At which biaxial strain in the (001) plane does the minimum direct gap of PbSe (rock salt) come to 0.20 eV, within 0.01 eV? Calculations with LDA in FLEUR answer this. Before these calculations, all structures had been relaxed with PBEsol. Runs are available only at the following settings: 0, +0.75, +1.5 and +2.25 %.

The first run, at 0 %, gives 0.15 eV. The search started at one end of the range of settings. That first value was too low, so the search has to head the other way. Trying +0.75 % gives 0.20 eV. That is within the tolerance, so the search ends here.